Tuning of Si2Ge (Cm) toward a target mean nearest-neighbour distance by means of the strain along [100] under uniaxial stress

Runs at different values of the strain along [100] under uniaxial stress were performed with Tersoff in LAMMPS in order to bring the mean nearest-neighbour distance of Si2Ge (Cm) to 2.3711 Å, within 0.0009 Å. Runs can be carried out at -2, -1, 0, +1 and +2 % and at no other settings.

Starting at −2 %, the calculation yields 2.3564 Å.

The last value was found to be too low. This points to the side of −1 %, because stretching a crystal usually moves its atoms apart, and a value of 2.3625 Å was obtained with that setting.

The last two runs define a straight line that meets the target near +0.4 %. The closest setting that can be used is 0 %, which gives 2.3674 Å.

The straight line through the two latest values crosses the target at roughly +0.8 %. Accordingly, +1 % is chosen as the nearest available setting, and 2.3715 Å is obtained.

Since the deviation from 2.3711 Å is within the tolerance, this setting was accepted and the search was terminated after four runs.